At which biaxial strain in the (001) plane does ThPt2Ge2 (P4/nmm) reach a density of 13.44 g/cm³, within 0.02 g/cm³? We answer this with PBEsol calculations in the unnamed code. The available settings are -1, 0, +1 and +2 %, and runs are limited to these.

The first run, at 0 %, gives 13.64 g/cm³. Next comes +2 %, chosen because stretching a crystal usually lowers its density and the value so far is too high. This run gives 13.43 g/cm³. That is close enough to the target of 13.44 g/cm³, and the search stops here. Between the runs, an interpolation puts exactly 13.44 g/cm³ at about +1.90 %.